Determination of the biaxial strain in the (001) plane required for a target lattice thermal conductivity at 300 K in Be2C (antifluorite)

Calculations at the PBEsol level with GPAW 26.7.0 were used to find the biaxial strain in the (001) plane for which the lattice thermal conductivity at 300 K of Be2C (antifluorite) equals 91.72 W/(m K) to within 4.00 W/(m K). The search is limited to the values -3, -1.5, 0, +1.5 and +3 %, at which calculations can be performed.

The search was started at 0 %, where 111.07 W/(m K) was found.

The first result is above the target, so a second point at +1.5 % was calculated to find the direction of change. A value of 94.00 W/(m K) was obtained. This result agrees with the target within the tolerance, so that no further runs were required.